Which of 11 crystals that contain nitrogen has a maximum zone-centre phonon frequency without LO shift of 516.16 cm⁻¹, within 10.00 cm⁻¹? Maximum zone-centre phonon frequency without LO shift is calculated for one candidate at a time with PET-OMAD-S in UPET. The candidates and their known mean atomic mass:

<table>
<tr><th>candidate</th><th>structure</th><th>mean atomic mass (u)</th></tr>
<tr><td>Zr2Nb3C2N3</td><td>Cm</td><td>52.72</td></tr>
<tr><td>Ta3Nb5N8</td><td>Pm</td><td>69.96</td></tr>
<tr><td>RbAu3IN</td><td>P3m1</td><td>136.21</td></tr>
<tr><td>Pt2NCl</td><td>P-4m2</td><td>109.90</td></tr>
<tr><td>Cu3Ag3AsN</td><td>Pmmm</td><td>75.40</td></tr>
<tr><td>Y2GaBN4</td><td>P3m1</td><td>39.30</td></tr>
<tr><td>LaHfN2</td><td>R-3m</td><td>86.35</td></tr>
<tr><td>YScAlN3</td><td>I4mm</td><td>33.81</td></tr>
<tr><td>Ga5InAs5N</td><td>P3m1</td><td>71.00</td></tr>
<tr><td>Ti2TaNbN4</td><td>R3m</td><td>53.20</td></tr>
<tr><td>Hf2CN</td><td>P4/mmm</td><td>95.75</td></tr>
</table>

Among crystals that contain nitrogen, a higher mean atomic mass has mostly gone with a lower maximum zone-centre phonon frequency without LO shift in earlier results, and the search uses this.

The first candidate is Pt2NCl. Its maximum zone-centre phonon frequency without LO shift is 743.62 cm⁻¹.

The result exceeds the target. The next choice, RbAu3IN, has a higher mean atomic mass of 136.21 u and gives 514.12 cm⁻¹.

This is the crystal being searched for, and the search ends.